Among 8 crystals of space group Pnnm, which one reaches a volume per atom of 12.5 Å³, within 0.3 Å³? Calculations with AM05 in VASP go through them one at a time. The mean atomic mass of each candidate is already known and is listed below.

| candidate | mean atomic mass (u) |
|---|---|
| RuAs2 | 84 |
| RuSb2 | 115 |
| RuP2 | 54 |
| Mg2C3 | 17 |
| MnS2 | 40 |
| FeTe2 | 104 |
| Bi2SO2 | 96 |
| LaAuO2 | 92 |

Previous results for crystals of space group Pnnm point to a simple pattern. Where the mean atomic mass is higher, the volume per atom is mostly larger as well, and the search follows that.

Candidate one is RuSb2, and it gives 20.9 Å³. Above target. Next is Mg2C3, chosen for its lower mean atomic mass (17 u), and it gives 12.5 Å³. This crystal meets the target, so the search is done.